## Finding the share of Cu replaced by Au that gives AlCu (NiAs type) a chosen lattice parameter a

For AlCu (NiAs type), we look for the share of Cu replaced by Au at which the lattice parameter a comes to 2.737 Å, within 0.007 Å. Each run is a calculation with SevenNet-l3i5 in SevenNet. Calculations are available only at the following settings: 0, 5.56, 12.5 and 25 %.

The first run, at 25 %, gives 2.870 Å. Since the first run already sat at one end of the range of settings and its value was too high, the remaining candidates all lie on one side of it. Of these, 12.5 % comes next, and it gives 2.779 Å. From a straight line through the two most recent results, the target lies at about 6.7 %. So the next run is at 5.56 %, the nearest available setting. It gives 2.755 Å. Taking the last two runs and joining them with a straight line, we expect the target at roughly 0.4 %. The closest available setting, 0 %, gives 2.735 Å. That is close enough to 2.737 Å, and the search stops after four runs.

For reference, the runs described above are collected in the following table, in the order they were carried out.

```
share replaced (%)  a (Å)
25                  2.870
12.5                2.779
5.56                2.755
0                   2.735
```